**Finding the biaxial strain in the (111) plane that gives MgO (rock salt) a target density**

At which biaxial strain in the (111) plane does the density of MgO (rock salt) reach 3.32 g/cm³, within 0.01 g/cm³? I answer this with PBE calculations in CP2K. Runs were possible only at -1.5, 0, +1.5 and +3 %, so the answer is limited to these settings.

At 0 %, the first result is 3.40 g/cm³. The value so far is too high. Since stretching a crystal usually lowers its density, I moved to +3 %, which gave 3.24 g/cm³. A straight line through the last two runs reaches the target at about +1.5 %. The nearest available setting is +1.5 %, which gives 3.32 g/cm³. That is close enough to the target of 3.32 g/cm³, and the search ends here.